Target band gap of CdTe (zinc blende) and the corresponding pressure

Calculations with PBE in the unnamed plane-wave code were used to find the pressure at which CdTe (zinc blende) attains a band gap of 0.88 eV, within 0.06 eV. Calculations can be performed only at the following settings: -2, -1, 0, 0.9, 2.1, 4.5, 9, 15, 22.5 and 30 GPa.

The calculation at 22.5 GPa, the first of the series, gave 1.52 eV.

The result exceeds the target. Since one run cannot indicate the direction, a further run was made at 2.1 GPa, which yielded 0.74 eV.

A linear estimate from the last two runs places the target near 5.76 GPa. The run was made at 4.5 GPa, the closest setting available, and gave 0.89 eV.

This result is within the tolerance, so the search was concluded.